Screening films that contain strontium by surface energy

The question is which of 11 films that contain strontium comes within 0.03 J/m² of a surface energy of 1.02 J/m². Calculations with r2SCAN in VASP check one candidate at a time. The table lists the mean nearest-neighbour distance of every candidate, taken from earlier calculations.

```
candidate,crystal structure,film,mean nearest-neighbour distance (Å)
SrPd2BiP(110),I4mm,6.6 Å,2.576
SrPd2As2(100),I4/mmm,4.4 Å,2.567
Sr3As4(010),Fdd2,13.3 Å,2.770
SrGeTeO6(11-20),P312,5.1 Å,1.878
SrCa3(111),Cu3Au type,12.9 Å,3.951
SrSi2(001),P4_332,8.2 Å,2.596
SrS(001),rock salt,12.0 Å,2.988
SrF2(110),fluorite,12.2 Å,2.460
SrHfB2C2(11-20),P-3m1,7.4 Å,1.976
SrCl2(110),fluorite,12.2 Å,2.965
Sr2PdO3(010),Immm,6.0 Å,2.186
```

For films that contain strontium, earlier results link a larger mean nearest-neighbour distance to a lower surface energy in most cases. The search uses this to pick candidates.

The candidate SrSi2(001) goes first and gives 0.93 J/m².

The result falls short of the target. We move to a smaller mean nearest-neighbour distance and pick SrF2(110) (2.460 Å), which gives 0.65 J/m².

Contrary to the guide, the result for SrF2(110) drifts from the target. The mean nearest-neighbour distance is only part of the picture. Since the value is too low, we choose SrGeTeO6(11-20), whose mean nearest-neighbour distance is smaller at 1.878 Å. Its result is 1.10 J/m².

From a straight line through the last two points, the target falls at a mean nearest-neighbour distance of about 1.981 Å. We take SrHfB2C2(11-20) (1.976 Å), the nearest one left, and get 1.02 J/m².

The result matches the target of 1.02 J/m² within the tolerance. This is the crystal the search looks for.